At what strain along [010] under uniaxial stress does Ni2Pt2SiGe3 (Pm) reach a volume per atom of 15.107 Å³, within 0.006 Å³? To find out, I run calculations with PBE in VASP. Runs are possible only at the following settings: 0, +1.2, +2.4 and +3.6 %.

The first run, at 0 %, gives 15.064 Å³. The value so far is too low. Since stretching a crystal usually gives it more volume, the next run moves to +2.4 %, which gives 15.147 Å³.

Linearly, the last two runs point to about +1.2 %. The run at +1.2 %, as close as the settings allow, gives 15.110 Å³. The target of 15.107 Å³ is now met within the tolerance, so the search ends after three runs.